**ScAlN2 (P4/mmm): biaxial strain in the (110) plane required for a target maximum zone-centre phonon frequency without LO shift**

The aim is the biaxial strain in the (110) plane that brings the maximum zone-centre phonon frequency without LO shift of ScAlN2 (P4/mmm) to 650 cm⁻¹, within 4 cm⁻¹. Calculations with PBEsol in Quantum ESPRESSO 7.5 answer this. The accessible settings are limited to -1.6, -0.8, 0, +0.8 and +1.6 %.

The first run, at 0 %, gives 630 cm⁻¹. This falls short of the target, and a single point does not show which way to move. A run at +0.8 % gives 613 cm⁻¹.

A linear estimate from the last two runs puts the target at about −0.94 %. The nearest setting available is −0.8 %, which gives 648 cm⁻¹. This is within tolerance of the target, and the search ends.